This memo describes a search for the strain along [11-20] under uniaxial stress at which Mn2Cd3Te5 (R-3m) has a volume per atom of 25.321 Å³, within 0.010 Å³. Each run is a calculation with PBEsol in the unnamed code. Calculations can be run only at the following settings: 0, +0.75, +1.5 and +2.25 %.

A first run at +2.25 % gives 25.483 Å³.

The value so far is too high. Since stretching a crystal usually gives it more volume, the next run moves to +0.75 %, which gives 25.322 Å³. That result is close enough to 25.321 Å³, and the search stops.